**Search for a target density among crystals of space group P-43m that contain phosphorus**

The target was a density of 4.282 g/cm³, within 0.060 g/cm³, and the candidates were 8 crystals of space group P-43m that contain phosphorus. I calculated them one at a time with SCAN in GPAW. For every candidate the mean atomic mass was already available, as listed below.

```
candidate   mean atomic mass (u)
Al3GaP4                       34
AlGa3P4                       45
Li4Zn4AsP3                    38
InB3P4                        34
Li4Zn4As3P                    45
Al3InP4                       40
Ga3InP4                       56
AlB3P4                        23
```

Earlier results for crystals of space group P-43m that contain phosphorus showed that those with a higher mean atomic mass mostly had a higher density, so I used that to guide the choice. I started with Al3InP4, which gave 3.075 g/cm³. Too low, so I moved to a higher mean atomic mass and tried Ga3InP4, whose mean atomic mass is 56 u. The result was 4.291 g/cm³. That was within the tolerance of the target, so this crystal was the one I was looking for.